The mean nearest-neighbour distance of AlCuS2 (I-42d) as a function of thickness of a film with (110) faces: search for the target value

The thickness of a film with (110) faces at which the mean nearest-neighbour distance of AlCuS2 (I-42d) reaches 2.2216 Å within 0.0010 Å is sought. It is determined by PBE calculations with CP2K. Runs are restricted to 3.8, 5.7, 7.5 and 9.4 Å, and no other settings can be used.

A first run is made at 5.7 Å, giving 2.2323 Å. Since the result is too high and one run does not show the direction, 7.5 Å is tried next. The result is 2.2372 Å. The direction was wrong. A run on the other side, at 3.8 Å, gives 2.2221 Å. Since the target is reached within the tolerance, the search is complete.